In-plane stress of Pd2SiGe (Pmc2_1) as a function of biaxial strain in the (001) plane

This section searches for the biaxial strain in the (001) plane that gives Pd2SiGe (Pmc2_1) an in-plane stress of 3.1 GPa, with a tolerance of 0.6 GPa. All runs use PBEsol, as implemented in VASP. The available settings are limited to -3, -1.5, +1.5 and +3 %.

We start at −1.5 %, which gives −3.0 GPa. Given that more stretching needs more tensile stress and that the present value is too low, the next run uses +3 %. Its result is 6.5 GPa. The last two runs, joined by a straight line, point to about +1.4 %. At +1.5 %, the nearest available setting, the result is 3.5 GPa. With this result inside the tolerance, the search is complete after three runs.